For 11 crystals of space group P-62m, PBE calculations in CP2K 2026.2 determine the density of states near the Fermi level one crystal at a time until one matches 0.99 states/eV per atom within 0.02 states/eV per atom. Before these calculations, we relax all crystal structures with r2SCAN.

Each candidate comes with a known mean atomic mass, listed below.

```
candidate  mean atomic mass (u)
HfRhSn                      133
ScRuGe                       73
TaC                          96
Hf2P                        129
Lu8Te                       170
Pd6Si2Ge                     85
ZrRuAs                       89
HfRhGe                      118
LuInPd                      132
HfRhSi                      103
TaN                          97
```

Earlier results for crystals of space group P-62m show that those with a higher mean atomic mass mostly have a higher density of states near the Fermi level. This guides the choice among the candidates.

First, we calculate LuInPd and obtain 0.62 states/eV per atom.

Since the value is too low, we move to a higher mean atomic mass and calculate Lu8Te (170 u), which yields 0.98 states/eV per atom.

This crystal reaches the target of 0.99 states/eV per atom within the tolerance, and the search stops.